# Matching of a target density within a set of crystals that contain arsenic

The task is to identify which of 9 crystals that contain arsenic has a density of 6.330 g/cm³ within 0.070 g/cm³. Candidates are calculated one after another with RPBE, using the unnamed plane-wave code.

The following table gives the known mean atomic mass of each candidate.

| candidate | structure | mean atomic mass (u) |
|---|---|---|
| MnAs | NiAs type | 64.9 |
| BAs | zinc blende | 42.9 |
| As2Se | I4_1/amd | 76.3 |
| GaAs | zinc blende | 72.3 |
| SnAs | rock salt | 96.8 |
| InAs | zinc blende | 94.9 |
| AlAs | zinc blende | 51.0 |
| In3As | Cu3Au type | 104.8 |
| ScAs | rock salt | 59.9 |

In earlier results for crystals that contain arsenic, the mean atomic mass and the density mostly increase together. This relation, limited to crystals that contain arsenic, served as a guide in the search.

A first calculation is performed for GaAs and yields a density of 4.916 g/cm³. This result is too low, so a crystal with a higher mean atomic mass is taken next: In3As, with a mean atomic mass of 104.8 u. It gives 6.580 g/cm³. A linear estimate from the two most recent results points to a mean atomic mass of about 99.9 u. The nearest remaining candidate is SnAs, with 96.8 u, for which 6.395 g/cm³ is obtained. This is within the tolerance of the target, 6.330 g/cm³, and this crystal is therefore identified as the one sought. The search ended after three runs.